Using WC in GPAW, we calculate the density of 9 crystals that contain titanium one by one until a value of 7.4 g/cm³, within 0.3 g/cm³, is found. Below, each candidate is listed with its known mean atomic mass.

```
candidate,structure,mean atomic mass (u)
TiCu4Pt,F-43m,82.9
TiSi5N8,F-43m,21.5
TiMoSi,half-Heusler,57.3
TiSiO4,Cmmm,23.3
TiTaW2,Pmmm,149.1
TiSiO4,F-43m,23.3
TiIn2,I4/mmm,92.5
TiSi,P4/nmm,38.0
TiAlAg2,P4mm,72.6
```

Earlier results for crystals that contain titanium link a higher mean atomic mass to a higher density in most cases, and the candidates are chosen accordingly.

1. As the first candidate, TiSiO4 (F-43m) has a density of 1.9 g/cm³.
2. Since the result falls short of the target, the next candidate has a higher mean atomic mass. This is TiCu4Pt (82.9 u), which gives 10.9 g/cm³.
3. Linear estimation from the last two results points to a mean atomic mass of about 59.7 u. We take TiMoSi, whose mean atomic mass of 57.3 u is the closest available, and obtain 5.5 g/cm³.
4. Drawing a straight line through the last two points gives a mean atomic mass of about 66.3 u for the target. TiAlAg2, with 72.6 u, is the nearest of those left and gives 7.4 g/cm³.

This matches the target of 7.4 g/cm³, so the search ends with this crystal.